Target: density of NiIrSiGe (Pm) equal to 10.46 g/cm³, tolerance 0.01 g/cm³. Variable: biaxial strain in the (001) plane. Method: PBE. Program: SIESTA. Runs are available only at the following settings: -2.25, -1.5, -0.75 and 0 %.

First run: setting 0 %, result 10.24 g/cm³. The current result is too low. It is known that stretching a crystal usually lowers its density. Accordingly, -0.75 % is chosen next. Result: 10.31 g/cm³. From a linear estimate the target lies at about -2.36 %. At -2.25 %, the nearest available setting, the value is 10.46 g/cm³. The tolerance is met. No further runs are made.